# Finding the strain along [001] under uniaxial stress that gives SrNi2Ge2 (I4/mmm) a chosen volume per atom

My aim was to find the strain along [001] under uniaxial stress for which the volume per atom of SrNi2Ge2 (I4/mmm) comes to 18.352 Å³ with an accuracy of 0.010 Å³. I did this with PBE in VASP. I could only run the calculations at 0, +1, +2 and +3 %.

I started at 0 % and got 18.262 Å³.
Because stretching a crystal usually gives it more volume, and my value was too low, I tried +1 % next and obtained 18.345 Å³.
The result is within the tolerance, which ended the search after two runs.